The aim is to find the biaxial strain in the (0001) plane that brings the effective hole mass of Al8Te4Se3S (P3m1) to 0.43 mₑ, with a tolerance of 0.02 mₑ. Runs were done with r2SCAN+D3(BJ) in VASP. Calculations can be carried out at -3.6, -2.4, -1.2 and 0 % only.

At 0 %, a value of 0.46 mₑ is obtained.

A result that is too high at the edge of the range leaves only one direction open. Accordingly, -1.2 % was chosen next, giving 0.37 mₑ. The search ends without a match. The settings -1.2 % and 0 % are neighbours and bracket the target of 0.43 mₑ, yet both results lie outside the tolerance. 0 % comes closest, giving 0.46 mₑ, and linear interpolation places the target at about -0.4 %.